The task is to determine at which biaxial strain in the (0001) plane the mean nearest-neighbour distance of ZrO (P-62m) comes to 2.188 Å within 0.001 Å. Each run is a PET-MAD-S 1.6 calculation in UPET. The setting cannot be varied freely here, because results can be obtained at 0, +0.5, +1 and +1.5 % and at no other values.

A first calculation at 0 % yields 2.179 Å. At this stage the value is too low. It is known that stretching a crystal usually moves its atoms apart, and so the setting +1 % should bring the value closer to the target. The run gives 2.188 Å. This is within the tolerance of the target, so the search ends here.